Films that contain silicon: selection by surface energy

Which of 11 films that contain silicon has a surface energy of 2.232 J/m², within 0.060 J/m²? To answer this, the surface energy is calculated for one candidate at a time with PBEsol in Quantum ESPRESSO.

For each candidate, the mean nearest-neighbour distance is known from earlier calculations and is given here.

| candidate | crystal structure | film | mean nearest-neighbour distance (Å) |
|---|---|---|---|
| ZnSiP2(11-20) | R3m | 3.8 Å | 2.1956 |
| W2MoSi6(001) | C222 | 19.8 Å | 2.5139 |
| PtIrSi2(100) | Pmn2_1 | 7.1 Å | 2.3411 |
| HfTiSi4(010) | Amm2 | 7.2 Å | 2.4861 |
| NiPdSi2(001) | P2_1/m | 11.7 Å | 2.3056 |
| TiNiSi4(11-20) | R-3m | 3.6 Å | 2.2994 |
| ScIrSi3(100) | I4mm | 8.1 Å | 2.4129 |
| ZnSiAsP(010) | Cc | 3.9 Å | 2.2570 |
| NiSi(010) | Pmmn | 11.4 Å | 2.3055 |
| HfSiO4(110) | I4_1/amd | 7.0 Å | 1.7214 |
| MgSiO3(001) | C2/c | 4.9 Å | 1.6968 |

Previous results show a trend within films that contain silicon: a larger mean nearest-neighbour distance mostly goes with a higher surface energy. The search uses this to choose. Calculation begins with NiPdSi2(001), which gives 1.936 J/m². Because the last result is too low, ScIrSi3(100) is chosen next for its larger mean nearest-neighbour distance, 2.4129 Å. It yields 1.256 J/m². With ScIrSi3(100), the value moves away from the target despite the rule of thumb, so the mean nearest-neighbour distance cannot be all that counts. The search proceeds. Since the result falls short of the target, the next candidate is W2MoSi6(001), with a larger mean nearest-neighbour distance of 2.5139 Å. Its result is 2.260 J/m². In total three runs were needed to find the crystal that was looked for.